**Finding the biaxial strain in the (001) plane that gives Mo (bcc) a chosen density**

For Mo (bcc), the density is to reach 9.802 g/cm³, within 0.020 g/cm³. The biaxial strain in the (001) plane needed for this is found with PBE calculations in Quantum ESPRESSO 7.5. The available runs are limited to 0, +0.8, +1.6 and +2.4 %.

At 0 %, the first run gives 10.117 g/cm³. So far the value is too high. It is known that stretching a crystal usually lowers its density. The search therefore moves to +0.8 %, which gives 10.006 g/cm³. By a linear estimate from the last two runs, the target lies at about +2.27 %. The next run is at +2.4 %, the closest setting. It gives 9.793 g/cm³. That is within the tolerance, so no further run is needed.